This part of the data set asks at which pressure the minimum direct gap of SrSnS3 (R3m) reaches 0.67 eV, within 0.01 eV. The answer comes from calculations with PBE in GPAW 26.7.0. Before these calculations, all structures were relaxed with a different method, rev-vdW-DF2. Within this data set, results can only be looked up at 0, 1.5, 3, 4.5 and 6 GPa.

Starting at 0 GPa, the calculation gives 0.59 eV.

The search started at one end of the available settings. That first value is too low, so the remaining candidates all lie on one side, and 1.5 GPa comes next. Its result is 0.66 eV. Since this falls within the tolerance, the search is complete.